# Finding a crystal with a chosen formation energy among crystals that contain lutetium

Using MACE 0.3.16 with MACE-MPA-0, I determine which of 15 crystals that contain lutetium has a formation energy of -0.515 eV/atom, to within 0.100 eV/atom, by calculating one candidate after another. From earlier calculations I already have the mean nearest-neighbour distance for every candidate:

| candidate | structure | mean nearest-neighbour distance (Å) |
|---|---|---|
| LuB2 | P6/mmm | 2.116 |
| Lu2Zr2O7 | Fd-3m | 2.143 |
| LuNbPb2O6 | Fm-3m | 2.216 |
| Lu2MgGa | Heusler | 3.110 |
| Lu2MgHfO6 | R3 | 2.091 |
| LuTaO4 | P1 | 1.975 |
| LuYTa2O8 | C2 | 1.974 |
| LuPtSn2 | P4/mmm | 3.110 |
| LuYHg6 | R-3m | 3.087 |
| CeLu2YO6 | R32 | 2.200 |
| LuYInNi2 | Amm2 | 2.639 |
| Lu2In3Co | P6_3/mmc | 2.902 |
| LaLu2ScO6 | P3m1 | 2.222 |
| LuScO3 | R3 | 2.103 |
| Lu2GaInO6 | P-6m2 | 2.069 |

Among crystals that contain lutetium, a larger mean nearest-neighbour distance has mostly gone with a higher formation energy in earlier results. I let this guide my choice.

I start with LuScO3. Its formation energy comes out as -3.750 eV/atom. The last value is too low. I continue with Lu2MgGa, whose mean nearest-neighbour distance of 3.110 Å is larger, and get -0.302 eV/atom. From a straight line through the previous two points, I expect the target at a mean nearest-neighbour distance of roughly 3.048 Å. I calculate LuYHg6 (3.087 Å), the nearest one left, and obtain -0.283 eV/atom. With LuYHg6, the value moved away from the target. This shows that the mean nearest-neighbour distance is not the only thing that counts. I continue. Since the result exceeds the target, I choose Lu2In3Co, with a smaller mean nearest-neighbour distance of 2.902 Å. It yields -0.230 eV/atom. For Lu2In3Co, the value went the wrong way, contrary to the rule of thumb, so the mean nearest-neighbour distance does not decide everything. I go on. Since the result exceeds the target, I choose LuYInNi2, with a smaller mean nearest-neighbour distance of 2.639 Å. It yields -0.549 eV/atom. This is the crystal sought. The search is complete.